Searching among crystals that contain indium for a crystal with a target band gap

Which of 11 crystals that contain indium has a band gap of 1.0 eV, within 0.1 eV? The band gap is calculated for one candidate at a time with HSE06 in VASP 6.6.1. Lattice and atomic positions were taken from an earlier relaxation carried out with r2SCAN. For every candidate, the mean atomic mass is known in advance:

```
candidate          mean atomic mass (u)
Ga4In3Sb7 (R3m)                  105.41
ScInCu2O4 (C2/m)                  43.86
AlIn4As4P (Cm)                    81.69
In2Ru (Fddd)                     110.24
AlGa2InSb4 (Pmm2)                 96.04
In3As2P (C222)                    87.55
Al3InAsP3 (Pmm2)                  45.45
ScInN2 (P3m1)                     46.95
In5As3N2 (C2)                     82.69
Na3InF6 (Fm-3m)                   29.78
InN (R3m)                         64.41
```

Among crystals that contain indium, a higher mean atomic mass has mostly gone together with a smaller band gap in earlier results. The search uses this as a guide.

Starting with In2Ru, the calculated band gap is 0.0 eV.

Because the last result falls short of the target, Ga4In3Sb7 is taken next for its lower mean atomic mass of 105.41 u. Its result is 0.2 eV.

Assuming a linear relation through the last two results, the target corresponds to a mean atomic mass of about 86.09 u. The remaining candidate closest to this is In3As2P, with a mean atomic mass of 87.55 u, and it yields 0.7 eV.

The straight line through the two latest results reaches the target at a mean atomic mass near 76.83 u, so AlIn4As4P, at 81.69 u the nearest remaining choice, is calculated next. It gives 1.0 eV.

This crystal is the one that was looked for, so the search ends here.